This example asks at which share of Rb replaced by Cs the lattice parameter a of Rb (bcc) equals 6.012 Å, to within 0.020 Å. We answer it by calculations in VASP 6.6.1 with PBEsol. Calculations are available only at the following settings: 0, 25, 50, 75 and 100 %.

Our starting point is 75 %, which gives 5.885 Å. This lies below the target. To learn which way the value moves, we add a run at 100 %, and it gives 6.004 Å. The result lies within the tolerance, so no further runs are needed.